This search covers 12 single layers that contain sulfur. The aim is an electron affinity of 6.21 eV, with a tolerance of 0.06 eV, and the electron affinity is computed with PBE in VASP for one candidate at a time. We did not relax the structures with the same method. They had been relaxed with PBEsol before these calculations. Below are the values of band gap for all candidates, as obtained in earlier calculations.

```
candidate    band gap (eV)
NbSeSI2                1.4
AlPS4                  2.1
Zr8TeSe3S12            0.5
Zr3Se4S2               0.6
ZrPtSn2S8              1.1
ZrHfSe3S               0.4
ZrSnS4                 0.3
PtSnSeS3               1.0
Zr4TeSeS6              0.3
HfS2                   1.2
ZrTiSnS6               0.8
Hf3SeS5                1.1
```

A useful guide comes from earlier results for single layers that contain sulfur: where the band gap is larger, the electron affinity is mostly smaller.

The search begins with ZrTiSnS6, with an electron affinity of 5.55 eV. The result is below the target, which points to a crystal with a smaller band gap. Next is ZrSnS4 (0.3 eV), giving 6.21 eV. With this value inside the tolerance, the search is complete and this crystal is the answer.